To find which of 11 crystals of space group R-3 reaches a minimum direct gap of 4.10 eV within 0.20 eV, we ran HSE06 calculations in VASP, one candidate at a time. Before these calculations, all structures had already been relaxed with PBEsol.

The candidates and their already known mean atomic masses were as follows.

| candidate | mean atomic mass (u) |
|---|---|
| CaCdC2O6 | 27.25 |
| NaSbO3 | 38.55 |
| Li2NbBiO6 | 41.18 |
| Na2BiPO6 | 38.19 |
| TiHgB2O6 | 36.61 |
| TiZnBr6 | 74.08 |
| ScInO3 | 41.55 |
| Na2MgC2O6 | 17.30 |
| ScGaBi2O6 | 62.86 |
| ScGaO3 | 32.54 |
| ScAlO3 | 23.99 |

Earlier results had shown that, for crystals of space group R-3, the mean atomic mass and minimum direct gap mostly move in opposite directions, a higher mean atomic mass going with a smaller minimum direct gap. This informed the choice. First calculated was ScGaO3, with a minimum direct gap of 6.02 eV. This was too high, so a crystal with a higher mean atomic mass came next: ScInO3, whose mean atomic mass is 41.55 u. It gave 4.62 eV. The value was above the target. We moved to a higher mean atomic mass and took ScGaBi2O6 (62.86 u), which gave 4.02 eV. This crystal met 4.10 eV, which ended the search after three runs.